To find the biaxial strain in the (001) plane at which the density of Al2GaIn2P5 (Cm) is 3.671 g/cm³, within 0.008 g/cm³, I ran a series of calculations with GFN1-xTB in tblite 0.8.0. Bear in mind that the calculations can be set up at -3, -2, -1 and 0 % and at no other settings.

To begin with I tried 0 %, which gave 3.616 g/cm³.

The value so far was too low, and since stretching a crystal usually lowers its density, the next setting had to lie on the side that corrects this. I chose -2 %, which gave 3.694 g/cm³.

A linear estimate from the last two runs gives roughly -1.4 %, and since -1 % is the nearest available setting, I ran that and obtained 3.655 g/cm³.

The search ended without a match. The target of 3.671 g/cm³ lies between the results for the neighbouring settings -2 % and -1 %, but neither comes within the tolerance. -1 % is the closer one, giving 3.655 g/cm³. Interpolating linearly between the two, the target would be reached at about -1.4 %.